The goal is a volume per atom of 17.46 Å³ for MgAgP (Pnma), give or take 0.04 Å³. The question is what biaxial strain in the (001) plane gets there. We use CHGNet 0.3.0+D3(BJ) calculations in the chgnet package to find out. Runs were possible at a fixed set of settings only. These were -1.5, 0, +1.5 and +3 %.

At 0 %, the calculation gives 16.90 Å³. It is known that stretching a crystal usually gives it more volume. With the value too low, the search turns to +3 %. The result there is 17.46 Å³. That is within the tolerance, and the search ends.